For SrPt2As2 (P4/nmm), which biaxial strain in the (001) plane gives a volume per atom of 20.018 Å³, within 0.040 Å³? Each run is a PBEsol calculation in VASP. Runs can be made only at -3, -1.5, 0, +1.5 and +3 %. Settings in between cannot be run.

The search begins at 0 %, with a result of 19.591 Å³.

Because stretching a crystal usually gives it more volume and the current value is too low, the next setting to try is +1.5 %. This yields 19.824 Å³.

Draw a straight line through the last two results. It meets the target at roughly +2.7 %. Next run: +3 %, giving 20.025 Å³.

The tolerance is met. The search stops here.